# Which of the crystals that contain cobalt has the transverse speed of sound I was after

Which of 9 crystals that contain cobalt has a transverse speed of sound of 2.47 km/s, within 0.07 km/s? I worked through them one at a time with PET-OMat-S calculations in UPET 0.3.1. I collected the mean nearest-neighbour distance of the candidates from earlier calculations in this table:

```
candidate	structure	mean nearest-neighbour distance (Å)
Fe3CoB4	C222_1	1.966
Fe6CoPt	R-3m	2.445
Co3Ru	C2/m	2.508
CoPtRu2Si8	P2/m	2.386
NbCo6W	P-6m2	2.500
MnCo3	P4/mmm	2.451
FeCoO3	R-3	1.933
In2Co3Te2	R-3m	2.565
TaCo2Mo	Cmmm	2.656
```

For crystals that contain cobalt, earlier results show that those with a larger mean nearest-neighbour distance mostly have a lower transverse speed of sound, so I used that to guide the choice.

I started with FeCoO3, which gives 4.20 km/s. With the value too high, the next candidate is NbCo6W, with a larger mean nearest-neighbour distance (2.500 Å). It yields 3.35 km/s. This is too high, so a crystal with a larger mean nearest-neighbour distance is next: TaCo2Mo, with 2.656 Å. It gives 2.48 km/s. So this is the crystal I was looking for.